Which pressure brings the lattice parameter c of Cd (hcp) to 5.56 Å, give or take 0.01 Å? The calculations below, done with SevenNet-0 in SevenNet 0.13.0, settle it. The available runs are at 0, 1, 2 and 3 GPa, and computing at any other setting was not possible.

The first run, at 0 GPa, gives 5.75 Å. So far the result is too high, and pressure usually shortens the lattice parameters. That points to 1 GPa, and running it gave 5.65 Å.

A straight line through the last two runs reaches the target at about 1.9 GPa. The nearest available setting is 2 GPa, which gives 5.56 Å. That matches 5.56 Å within tolerance, so the search is done.